Calculations with BEEF-vdW in VASP 6.6.1 determine the pressure that brings the lattice parameter c of TiS2 (R-3m) to 18.00 Å within 0.08 Å. Calculations can be run at 0, 1, 2, 3 and 4 GPa and at no other settings.

At 0 GPa the value is 19.57 Å. 1 GPa comes next, because the value is too high and pressure usually shortens the lattice parameters. It yields 18.92 Å. By a straight line through the last two runs, the target lies at about 2.4 GPa. Run at 2 GPa, the nearest available: 18.54 Å.

The last two runs, joined by a straight line, put the target near 3.4 GPa. At 3 GPa, the closest setting available: 18.27 Å. A straight line through the last two runs reaches the target at about 4.0 GPa. The nearest available setting, 4 GPa, gives 18.05 Å. The search is complete after five runs, as this result lies within tolerance.